## Finding the biaxial strain in the (001) plane at which AlGaIn2O6 (Cm) has the required volume per atom

The aim is to find the biaxial strain in the (001) plane at which the volume per atom of AlGaIn2O6 (Cm) comes to 12.357 Å³, within 0.020 Å³, using PBEsol calculations in VASP. Calculations can be carried out only at the following settings: -0.75, 0, +0.75 and +1.5 %.

Starting at 0 %, the result is 12.114 Å³. Because stretching a crystal usually gives it more volume, a value that is too low indicates which side to search next. The choice is +0.75 %, giving 12.234 Å³.

The last two runs, joined by a straight line, put the target near +1.52 %. +1.5 % is the closest available setting and gives 12.359 Å³. This meets the target of 12.357 Å³ within the tolerance, and no further runs are needed after three runs.